Selecting from crystals that contain calcium by Debye temperature

Problem: which of the 9 crystals that contain calcium has a Debye temperature of 302 K, to within 10 K? The Debye temperature is calculated with PET-OMat-S in UPET 0.3.1, one candidate at a time. The candidates and their mean nearest-neighbour distances, as found in earlier calculations, are given in the table.

\begin{tabular}{lrr}
\hline
candidate & structure & mean nearest-neighbour distance (Å) \\
\hline
Na3CaYSe4 & P-43m & 2.827 \\
CaSi6 & Cmcm & 2.489 \\
CaMnCoP2 & I-4m2 & 2.384 \\
Ca3LiMgB3N6 & R-3m & 1.732 \\
Ca2Ge & antifluorite & 3.122 \\
CaGe2 & R-3m & 2.731 \\
CaAg3 & Cu3Au type & 3.115 \\
CaMg2AsP & P3m1 & 2.706 \\
CaGe2 & CdI2 type & 2.726 \\
\hline
\end{tabular}

Among crystals that contain calcium, a larger mean nearest-neighbour distance has mostly gone with a lower Debye temperature in earlier results, and we use this to choose.

The calculation for CaAg3, taken first, gives 134 K. The result is too low, so a crystal with a smaller mean nearest-neighbour distance comes next: CaGe2 (CdI2 type), with a mean nearest-neighbour distance of 2.726 Å. It gives 311 K. This is the crystal we were looking for, so the search ends here.